Tuning Li2TaNbO6 (R3) to a target density by way of the biaxial strain in the (10-10) plane

Target: a density of 5.687 g/cm³ for Li2TaNbO6 (R3), within 0.009 g/cm³, to be reached by adjusting the biaxial strain in the (10-10) plane. Runs use PBEsol in VASP 6.6.1. Possible settings: 0, +0.75, +1.5 and +2.25 % only.

Starting at +2.25 %: 5.577 g/cm³. Current result too low, and stretching a crystal usually lowers its density, so the search moves to +1.5 %. Result: 5.634 g/cm³. A straight line through the last two runs reaches the target at about +0.80 %. The nearest available setting is +0.75 %, which gives 5.693 g/cm³. Target reached within the tolerance after three runs, so no further runs are needed.